The problem is to find the biaxial strain in the (001) plane at which the mean nearest-neighbour distance of AlGa7Sb8 (Pmm2) reaches 2.5998 Å, within 0.0010 Å. Calculations with LDA in CP2K 2026.2 are used to answer it. Calculations are available only at the following settings: -2.4, -1.6, -0.8 and 0 %.

A first calculation at 0 % gives a value of 2.6229 Å. We know from physics that stretching a crystal usually moves its atoms apart. With the present value too high, the appropriate next setting is -0.8 %, and the calculation there gives 2.6153 Å. Drawing a straight line through the two most recent points, we expect the target at roughly -2.43 %. The closest setting we can use is -2.4 %. It gives 2.6003 Å. At -2.4 % we obtain 2.6003 Å, which is within the required tolerance of the target. This concludes the search after three runs.